Among 14 crystals of three elements, a crystal is sought whose elastic constant C11 equals 51.0 GPa to within 9.0 GPa. Candidates are calculated one after the other with PBEsol+D3 in SIESTA. Earlier calculations provide the volume per atom for each candidate, as given in the following table.

```
candidate  structure  volume per atom (Å³)
SiSnC2           R3m                 13.14
CdZnS2           R3m                 21.59
CdZnS2          P3m1                 21.71
Mg3H4O5        P-3m1                  7.92
CuAsN2         I-42d                 11.13
NaAgBr2         R-3m                 23.78
AlGa2Sb3        P3m1                 28.71
ZnGa2O4       spinel                 10.37
ZnCdSe2          R3m                 25.09
GaIn3Te4        P3m1                 33.03
MgGeN2          P3m1                 12.07
Rb3BrCl2       P-3m1                 36.83
Al2SeS        P6_3mc                 22.73
P2Te2Se         R-3m                 23.54
```

Among crystals of three elements, a larger volume per atom has mostly gone with a lower elastic constant C11 in earlier results, and the search makes use of this.

1. The first crystal calculated is ZnCdSe2, with the result 89.1 GPa.
2. This is too high, so a crystal with a larger volume per atom is taken next: AlGa2Sb3, whose volume per atom is 28.71 Å³. It gives 102.1 GPa.
3. The result for AlGa2Sb3 does not follow the rule of thumb, as it moved away from the target. The volume per atom is therefore not all that matters, and the search is continued. Since the value is too high, a candidate with a larger volume per atom follows, namely GaIn3Te4 with 33.03 Å³. The calculation gives 56.3 GPa.

This crystal is therefore the one sought, and the search ends.